The search covers 11 crystals that contain arsenic for an effective electron mass of 0.124 mₑ, within 0.020 mₑ. Each candidate is run separately with LDA in VASP. Earlier calculations already provide the minimum direct gaps of the candidates, shown here:

<table>
<tr><th>candidate</th><th>structure</th><th>minimum direct gap (eV)</th></tr>
<tr><td>AlGa4As5</td><td>I-4</td><td>0.81</td></tr>
<tr><td>Al3Sb2As</td><td>Imm2</td><td>1.04</td></tr>
<tr><td>Al2Ga2InAs5</td><td>Imm2</td><td>0.70</td></tr>
<tr><td>BAsO4</td><td>I-4</td><td>4.94</td></tr>
<tr><td>FeAsS</td><td>P2_1/c</td><td>0.94</td></tr>
<tr><td>Al6SbAs5</td><td>P3m1</td><td>0.76</td></tr>
<tr><td>Ga5As4P</td><td>I-4</td><td>0.78</td></tr>
<tr><td>Al3Sb2As</td><td>I-4m2</td><td>0.88</td></tr>
<tr><td>YAlAsP</td><td>R3m</td><td>1.42</td></tr>
<tr><td>Al6Sb2As3P</td><td>Pmm2</td><td>0.76</td></tr>
<tr><td>GaIn2AsP2</td><td>P3m1</td><td>0.38</td></tr>
</table>

The choice is guided by earlier results for crystals that contain arsenic: a larger minimum direct gap has mostly come with a larger effective electron mass.

1. First up is YAlAsP, at 0.494 mₑ.
2. To come down, the next choice is AlGa4As5, whose minimum direct gap of 0.81 eV is smaller. It gives 0.048 mₑ.
3. A straight line through the last two results puts the target at a minimum direct gap of about 0.91 eV. Of those left, FeAsS comes nearest (0.94 eV) and gives 2.692 mₑ.
4. This is too high. The next candidate should have a smaller minimum direct gap. Al3Sb2As (I-4m2), at 0.88 eV, gives 0.136 mₑ.

That matches the target of 0.124 mₑ, so this is the crystal sought, found after four runs.